Finding the biaxial strain in the (001) plane at which Fe13Co3 (P4/mmm) reaches a given maximum atomic spin moment

In this exercise, the biaxial strain in the (001) plane is varied until the maximum atomic spin moment of Fe13Co3 (P4/mmm) equals 2.586 μB within 0.004 μB. The values are calculated with PBE using VASP. Only the settings -3, -1.5, 0, +1.5 and +3 % may be used for runs. Intermediate values are not accessible.

Starting at 0 %, we obtain 2.530 μB.
The value falls short of the target, but one run does not tell us which way to proceed. We therefore try -1.5 %, which gives 2.514 μB.
The last step went in the wrong direction, so the next run is made on the other side, at +3 %. It gives 2.584 μB.
This value is close enough to 2.586 μB, and the search is complete after three runs.

The table that follows records each of the preceding runs, listed in the order in which they were carried out.

| strain (%) | max. spin moment of an atom (μB) |
|---|---|
| 0 | 2.530 |
| -1.5 | 2.514 |
| 3 | 2.584 |